### Screening crystals that contain titanium by bulk modulus

The task is to find, among 9 crystals that contain titanium, a crystal with a bulk modulus of 131.4 GPa, to within 5.0 GPa. Each candidate is calculated separately with PET-MAD-S 1.6 in UPET.

Previous calculations provide the formation energy of each candidate. The table lists them.

\begin{tabular}{lr}
\hline
candidate & formation energy (eV/atom) \\
\hline
Ti3VC2N2 (Cm) & -1.40 \\
TiNbCN (Cm) & -1.26 \\
TiTaRe2 (P2/m) & -0.31 \\
Ti8CN3 (P2/m) & -1.32 \\
Ti3Nb3Al2C4 (P3m1) & -0.83 \\
TiVSiGe (Pm) & -0.33 \\
ZrHfTi2Ge4 (Pmm2) & -0.48 \\
Ti3Al4Mo3 (Amm2) & -0.26 \\
TiTaAl2 (P4/mmm) & -0.37 \\
\hline
\end{tabular}

Among crystals that contain titanium, a higher formation energy has mostly gone with a lower bulk modulus in earlier results. The search uses this to choose candidates.

For Ti3Nb3Al2C4, the first candidate, the calculation gives 180.0 GPa.

The value is too high. TiTaAl2, with a higher formation energy of -0.37 eV/atom, comes next and gives 127.8 GPa.

With this result the target of 131.4 GPa is met, and the search among the crystals is complete.